Finding the biaxial strain in the (100) plane that gives Ni4SiGe (Pmc2_1) a chosen density

This search looks for the biaxial strain in the (100) plane that gives Ni4SiGe (Pmc2_1) a density of 8.47 g/cm³ ± 0.01 g/cm³. The runs are made with PBEsol in VASP 6.6.1. Results can be obtained at -2.4, -1.6, -0.8 and 0 % only.

At 0 %, the first calculation gives 8.40 g/cm³.
So far the value is too low. It is known that stretching a crystal usually lowers its density. This points to −1.6 % as the next setting. The result is 8.55 g/cm³.
By a straight line through the last two results, the target lies at about −0.75 %. The nearest setting available is −0.8 %. There the result is 8.47 g/cm³.
This is within the tolerance. The search ends.

The table lists each run described above, in order.

```
strain (%)  density (g/cm³)
0                      8.40
−1.6                   8.55
−0.8                   8.47
```